Adjusting the biaxial strain in its plane to bring TiVO4 (single layer) to a target mean nearest-neighbour distance

At what biaxial strain in its plane does the mean nearest-neighbour distance of TiVO4 (single layer) reach 1.9296 Å, within 0.0008 Å? To be settled by PBEsol calculations in VASP. We are restricted to -0.8, 0, +0.8 and +1.6 %. Any other setting cannot be run.

At 0 % the result is 1.9346 Å. −0.8 % next, because the value is too high and stretching a crystal usually moves its atoms apart. Result: 1.9291 Å. Inside the tolerance, so search finished. Total: two runs. Interpolated between runs: 1.9296 Å exactly at roughly −0.727 %.